We set out to find which of 13 crystals that contain copper has a density of 5.80 g/cm³, within 0.40 g/cm³, calculating the density with revPBE in SIESTA 5.4.2 for one candidate at a time.

The table below gives the mean atomic mass of each candidate, which was known before the search began.

<table>
<tr><th>candidate</th><th>mean atomic mass (u)</th></tr>
<tr><td>Ni3Cu3Sn2 (Pm)</td><td>76</td></tr>
<tr><td>CuPt (R-3m)</td><td>129</td></tr>
<tr><td>GaCuAg5Sn (Pmm2)</td><td>99</td></tr>
<tr><td>CuPt3 (Cu3Au type)</td><td>162</td></tr>
<tr><td>ScInCu2O4 (P2/m)</td><td>44</td></tr>
<tr><td>Ni2Cu2Ir (R-3m)</td><td>87</td></tr>
<tr><td>CuBiTeSe (Pmc2_1)</td><td>120</td></tr>
<tr><td>CoCu2 (P-3m1)</td><td>62</td></tr>
<tr><td>Cu2O (Pn-3m)</td><td>48</td></tr>
<tr><td>Al8Cu6IrRu (Cmmm)</td><td>56</td></tr>
<tr><td>CsCuF2 (R-3m)</td><td>59</td></tr>
<tr><td>CuAu2Pt3Sn6 (P-3m1)</td><td>146</td></tr>
<tr><td>InCuO2 (R-3m)</td><td>53</td></tr>
</table>

Since earlier work on crystals that contain copper found that a higher mean atomic mass usually accompanies a higher density, the candidates were chosen with this in mind. The search opened with CuPt, which gave 15.07 g/cm³. The result was too high. We therefore chose a candidate with a lower mean atomic mass, ScInCu2O4 with 44 u, and obtained 5.16 g/cm³. From a linear estimate based on the last two results we expected the target near a mean atomic mass of 49 u, so we took Cu2O, the closest remaining candidate at 48 u, and obtained 5.77 g/cm³. That matches the target of 5.80 g/cm³, and the search was complete.